At what strain along [1-100] under uniaxial stress does WMo3Te6Se2 (P3m1) have a density of 7.990 g/cm³, within 0.010 g/cm³? This is determined by calculation, using rev-vdW-DF2 in VASP 6.6.1. For this study, calculations are possible at -3, -1.5, 0, +1.5 and +3 % and at no other setting.

The initial run was made at 0 % and gave 8.021 g/cm³. Because stretching a crystal usually lowers its density, a value that is too high points towards +3 %. That setting is run next and yields 7.880 g/cm³. The results at 0 % and +3 % straddle the target. A run at +1.5 %, in between, gives 7.950 g/cm³. No setting meets the tolerance. The target of 7.990 g/cm³ lies between the results for 0 % and +1.5 %, which are neighbouring settings, but neither is close enough. The nearer is 0 %, at 8.021 g/cm³. A straight line between the two results reaches the target at about +0.7 %.